### Matching a desired minimum optical phonon frequency within crystals that contain carbon

Using UPET 0.3.1 at the PET-MAD-S 1.6 level, we calculate the minimum optical phonon frequency of 9 crystals that contain carbon one at a time until a value of 176.29 cm⁻¹, within 6.00 cm⁻¹, is found. The table below gives the volume per atom of each candidate, taken from previous calculations.

```
candidate          volume per atom (Å³)
HfTi2CN2 (I4mm)                  10.576
Si3SnC4 (Pmm2)                   11.646
ZrNb2CN2 (I4/mmm)                11.490
HfSiC2 (Pm)                      12.401
Ti3MoC4 (I4/mmm)                 10.176
HfTa2MoC4 (R3m)                  11.185
Pb3C (P-4m2)                     27.692
Ti2MoSi2C5 (R3m)                 11.947
GeSn5C2 (R3m)                    22.191
```

Earlier results for crystals that contain carbon indicate that those with a larger volume per atom mostly have a lower minimum optical phonon frequency, and this trend guides the choice of candidates.

The search starts with HfSiC2, yielding 53.05 cm⁻¹. With the value too low, a smaller volume per atom is sought, and Ti3MoC4 (10.176 Å³) is selected. It returns 178.53 cm⁻¹. This crystal thus satisfies the target, and the search ends after two runs in total.